The target is a formation energy of -2.53 eV/atom, with a tolerance of 0.10 eV/atom, among 10 crystals of space group F-43m. Each candidate is calculated separately with PBEsol in CP2K. Every candidate has a known mean atomic mass, shown in the following table.

| candidate | mean atomic mass (u) |
|---|---|
| CsRbIn2Cl6 | 66 |
| Ti8Ge7C | 56 |
| LaTiAlPbO6 | 52 |
| BaCaZrTiO6 | 41 |
| Na4WMoO8 | 36 |
| KSrTaNbO6 | 50 |
| Ni4CuAgTe8 | 102 |
| TiCo4W | 78 |
| Zn4SiSnO8 | 38 |
| Li2GaPt | 70 |

The choice follows a trend seen in earlier results for crystals of space group F-43m: those with a higher mean atomic mass mostly have a higher formation energy as well.

For BaCaZrTiO6, the first candidate, the result is -3.23 eV/atom.

Since the value falls short, a candidate with a higher mean atomic mass comes next. That is LaTiAlPbO6 (52 u), which gives -2.83 eV/atom.

Drawing a straight line through the last two results gives a mean atomic mass of roughly 60 u. The closest remaining match is Ti8Ge7C at 56 u, with a result of 0.37 eV/atom.

No hit this time. The computed values point to a mean atomic mass between 52 u and 56 u for the crystal we are after, and no remaining candidate sits in that range. LaTiAlPbO6 came closest with -2.83 eV/atom.